# Finding a target lattice parameter a for TiSiSn2O8 (P3m1) by varying the pressure

Using rigid-ion Morse in LAMMPS, we calculate the lattice parameter a of TiSiSn2O8 (P3m1) at several settings of the pressure, looking for the one that gives 5.870 Å within 0.004 Å. Runs are available at 0, 1, 2, 3 and 4 GPa and at no other settings.

Starting at 4 GPa, the calculation returns 5.809 Å.
A value that is too low can be corrected with some basic physics: pressure usually shortens the lattice parameters. So we move to 2 GPa. This gives 5.848 Å.
From a linear estimate through the last two runs we get about 0.9 GPa, so we run at the nearest available setting, 1 GPa. It gives 5.869 Å.
We are now close enough to the target of 5.870 Å, and the search is complete after three runs.